We want the biaxial strain in the (001) plane at which MoAs (Pnma) has a volume per atom of 16.619 Å³. A deviation of up to 0.040 Å³ is acceptable. The calculations use r2SCAN in the unnamed code. Only the settings -2, -1, 0, +1 and +2 % are open to us.

The search starts at 0 %, which gives 16.261 Å³.

At this point the value is too low. A known fact helps here: stretching a crystal usually gives it more volume. It points the search toward +1 %. The value for +1 % is 16.443 Å³.

By a linear estimate, the target lies at about +2.0 %. The nearest setting available is +2 %, which yields 16.625 Å³.

The target was 16.619 Å³. This result lies within the tolerance, so we stop after three runs.